We seek the pressure that brings the lattice parameter a of BN (zinc blende) to 3.5965 Å. The tolerance is 0.0020 Å. Calculations use PBEsol in VASP 6.6.1. Calculations are available only at 0, 4, 8 and 16 GPa.

A first run at 0 GPa yields 3.6077 Å. The current result is too high. It is known that pressure usually shortens the lattice parameters. The search therefore moves to 4 GPa, which gives 3.5955 Å. The target is reached within the tolerance. In total, two runs were made. An interpolation between the runs places exactly 3.5965 Å at about 3.67 GPa.